### Selection of a crystal by formation energy from crystals that contain lithium

We screen 11 crystals that contain lithium for a formation energy of -0.62 eV/atom, within 0.09 eV/atom, calculating one candidate after another with MACE-MPA-0 in MACE 0.3.16. The mean nearest-neighbour distance of each candidate is known from earlier calculations:

```
candidate    structure  mean nearest-neighbour distance (Å)
Li2CO3            C2/c                                1.504
LiZnSn2          P-3m1                                2.751
CsLiNb2O6          R3m                                2.012
Li2NbSbO6         Amm2                                1.926
LiLaAg4Ge4        P4mm                                2.720
LiScIr4O8        F-43m                                2.058
NaLiTa2Se6        Cmmm                                2.644
Li4PbN2       I4_1/amd                                2.058
LiPO2             R-3m                                2.121
Li6S2ICl        P4/mmm                                2.518
BaLiLaHf3O9       P3m1                                2.141
```

For crystals that contain lithium, earlier results show mean nearest-neighbour distances and formation energies rising together in most cases, and the choice of candidates follows this.

First, Li6S2ICl is calculated: -1.32 eV/atom. To raise the result, LiZnSn2 is chosen for its larger mean nearest-neighbour distance of 2.751 Å. It gives -0.07 eV/atom. A linear estimate from the last two results gives a mean nearest-neighbour distance of about 2.648 Å. The closest remaining candidate, NaLiTa2Se6 at 2.644 Å, yields -0.66 eV/atom. This crystal satisfies the target within tolerance and is the one sought.